**Search over biaxial strain in the (001) plane for a chosen band gap of C (diamond)**

The question is at which biaxial strain in the (001) plane the band gap of C (diamond) reaches 6.89 eV, within 0.01 eV. This is answered by calculations with SCC-DFTB in DFTB+ 25.1. Calculations can be carried out at -2.25, -1.5, -0.75 and 0 % only.

The initial run was done at 0 % and yields 6.94 eV.

A result that is too high at the edge of the range leaves only one direction open. Accordingly, -0.75 % was chosen next, giving 6.89 eV.

This falls within the tolerance, so the search is complete after two runs.